## Finding the strain along [001] under uniaxial stress at which Mg2SiGeN4 (Pc) reaches a chosen uniaxial stress

Calculations with SevenNet-l3i5 in SevenNet 0.13.0 are used to find out which strain along [001] under uniaxial stress brings the uniaxial stress of Mg2SiGeN4 (Pc) to 2.48 GPa, to within 0.30 GPa. No settings other than -1.5, -0.75, +0.75 and +1.5 % can be used in the calculations.

The search starts at -1.5 %, where the result is -3.18 GPa. Because more stretching needs more tensile stress, and the value at this point is too low, it makes sense to move to -0.75 %. This run gave -1.60 GPa. A straight line through the last two runs reaches the target at about +1.19 %. The nearest setting available is +1.5 %, which gives 3.22 GPa. The target lies between the results at -0.75 % and +1.5 %, so the next run is at +0.75 %, between the two. It gives 1.61 GPa. The search ends without a match. The results for +0.75 % and +1.5 % bracket the target of 2.48 GPa, but both are outside the tolerance, and there is no setting between them. The nearest result is 3.22 GPa, from +1.5 %. Drawing a straight line between the two results gives an estimate of about +1.16 % for the target.